We determine the biaxial strain in the (110) plane at which the band gap of KLaSn2O6 (P4/mmm) reaches 2.53 eV, within 0.03 eV, using r2SCAN+rVV10 calculations in the unnamed plane-wave code. Calculations are available only at -1, 0, +1 and +2 %.

The calculation at +2 %, the starting point, gives 1.99 eV. Because the first run, at the end of the range, produced a value below the target, the search continued on the only side left. The run at 0 % gave 2.38 eV. The linear estimate from the last two runs places the target near −0.8 %. We run at −1 %, the closest available setting, and obtain 2.52 eV. The result meets the target of 2.53 eV within the tolerance, ending the search after three runs.